**Setting the biaxial strain in the (001) plane to obtain a given volume per atom for Mg10InTl (C2)**

Using PBEsol in SIESTA 5.4.2, we determine the biaxial strain in the (001) plane at which Mg10InTl (C2) attains a volume per atom of 22.036 Å³, to within 0.030 Å³. We compute this quantity only at -3.6, -2.4, -1.2 and 0 %.

A first calculation at 0 % gives 22.576 Å³.

So far the value is too high. The known trend that stretching a crystal usually gives it more volume points toward -2.4 %, and the run there produces 22.026 Å³.

The result meets the tolerance, and no further runs are needed.